Share of Si replaced by Sn as a control on the lattice parameter c of Si3N4 (P6_3/m)

This search looks for the share of Si replaced by Sn that brings the lattice parameter c of Si3N4 (P6_3/m) to 3.41 Å within 0.03 Å. All runs use HSE06 in VASP. Only the settings 0, 16.7, 50, 83.3 and 100 % were available for the runs.

The first run, at 0 %, gives 2.90 Å.

Starting at the edge of the range produced a result that was too low. The search therefore continues on the one remaining side with 16.7 %, for which the calculation gives 2.98 Å.

The direction was right, the distance not. At 50 %, further on, the result is 3.14 Å.

The last step went the right way but not far enough, so the next run is at 100 %, further on. It gives 3.43 Å.

This is within the tolerance, and the search ends after four runs.